Searching crystals that contain nitrogen for a crystal with the bulk modulus I need

Here 11 crystals that contain nitrogen are screened for a bulk modulus of 226.5 GPa, with a tolerance of 3.0 GPa, by calculating one candidate after the other with HSE06 in the unnamed code.

Earlier calculations already give the volume per atom for every candidate, as listed here:

| candidate | structure | volume per atom (Å³) |
|---|---|---|
| Sc4AlInN6 | Cmmm | 11.081 |
| SiGe2Sn3N8 | Cm | 11.146 |
| HfN | rock salt | 11.553 |
| Sc2AlN3 | I4/mmm | 10.419 |
| Si3Sn3N8 | Imm2 | 10.578 |
| Y3InN | Pm-3m | 22.143 |
| Ti4C3N | Pm-3m | 9.783 |
| TaN | rock salt | 10.507 |
| Ge3Sn3N8 | Imm2 | 11.444 |
| Si2GeSn3N8 | Cm | 10.861 |
| Sc2InN3 | I4/mmm | 11.726 |

Among crystals that contain nitrogen, earlier results indicate that a larger volume per atom usually goes with a lower bulk modulus. That trend is used to guide the search.

The search begins with Y3InN, for which the bulk modulus is 92.3 GPa.

That is too low, so the next candidate should have a volume per atom that is smaller: Sc2InN3, with 11.726 Å³. It gives 207.3 GPa.

Following a linear estimate based on the last two results, a volume per atom near 9.987 Å³ should hit the target. Among the candidates left, Ti4C3N (9.783 Å³) is nearest and gives 288.3 GPa.

A straight line through the last two results puts the target at a volume per atom of about 11.265 Å³. Of the remaining candidates, SiGe2Sn3N8 comes closest at 11.146 Å³, and it gives 225.8 GPa.

This crystal fits the requirement, so no further candidates need to be checked.